Matching a desired band gap within a set of crystals of space group I-42d

In this example we ask which of 14 crystals of space group I-42d has a band gap of 0.928 eV, within 0.070 eV. The band gap is calculated for one candidate at a time, using LDA in FLEUR. It should be mentioned that the crystal structures were taken from an earlier relaxation with r2SCAN.

For every candidate the mean atomic mass is already known, as listed in the following table.

| candidate | mean atomic mass (u) |
|---|---|
| In2SbAs | 107 |
| AlAgTe2 | 98 |
| GeSe2 | 77 |
| MgSnAs2 | 73 |
| MgSiP2 | 29 |
| LiBS2 | 20 |
| MgSiAs2 | 51 |
| AlCuS2 | 39 |
| CdSnP2 | 73 |
| ZnSiAs2 | 61 |
| CaSiP2 | 33 |
| SiPbP2 | 74 |
| CuBS2 | 35 |
| MgGeAs2 | 62 |

For crystals of space group I-42d, earlier results suggest a simple rule: where the mean atomic mass is higher, the band gap is mostly smaller. We let this rule guide the search. We begin with AlCuS2. Its band gap comes out as 1.703 eV. Since the value is too high, the next candidate should have a higher mean atomic mass. We take MgSnAs2 (73 u) and find 0.357 eV. From a straight line through the last two results we estimate a mean atomic mass of about 59 u. The best match among the remaining crystals is ZnSiAs2 (61 u), for which we find 0.956 eV. Since the value lies within the tolerance, this is the crystal we set out to find. In total the search required three runs.